For Mg2ZnCd2Ni (F222), we search for the strain along [100] under uniaxial stress at which the volume per atom equals 17.62 Å³ within 0.02 Å³. All runs use PBEsol in VASP. Only -1, 0, +1 and +2 % are available as settings for the runs.

The search begins at 0 %, which gives 17.51 Å³.
We know that stretching a crystal usually gives it more volume. With the current value too low, this points to +2 %, which yields 17.65 Å³.
Between 0 % and +2 % the value crosses the target, so we pick +1 %. The result is 17.57 Å³.
The search ends without a match. Settings +1 % and +2 % lie next to each other and enclose the target 17.62 Å³, yet both miss the tolerance. We report +2 % as the closest, at 17.65 Å³, and estimate by linear interpolation that the target corresponds to about +1.6 %.